## Matching a required band gap of Ba2SrTi3O9 (P4mm) through the biaxial strain in the (001) plane

Using PBEsol in VASP, we searched for the biaxial strain in the (001) plane at which the band gap of Ba2SrTi3O9 (P4mm) came to 1.814 eV, within 0.006 eV. Runs were possible only at the settings 0, +0.8, +1.6 and +2.4 %, so the calculations were limited to these values.

At +1.6 %, the first calculation gave 1.768 eV. The value was below the target. Since one run could not show the direction, a second run was made at +2.4 %, which gave 1.696 eV. A linear estimate from the last two runs put the target at about +1.09 %. The closest setting available was +0.8 %, and the run there gave 1.790 eV. The direction was right but the step was too small. A run further on, at 0 %, gave 1.811 eV. This was within the tolerance of the target, so the search ended.